At which pressure does the density of Sc2ZrPbO6 (R32) come to 6.68 g/cm³, within 0.03 g/cm³? Calculations with PBEsol in VASP 6.6.1 answer this. The available settings are limited to 0, 4, 8, 12 and 16 GPa, and no runs are possible between or beyond them.

At 0 GPa, the first calculation gives 6.35 g/cm³.

The value so far is too low. Since pressure raises the density, the next run moves to 8 GPa, which gives 6.69 g/cm³.

With this result inside the tolerance, the search for 6.68 g/cm³ is complete after two runs.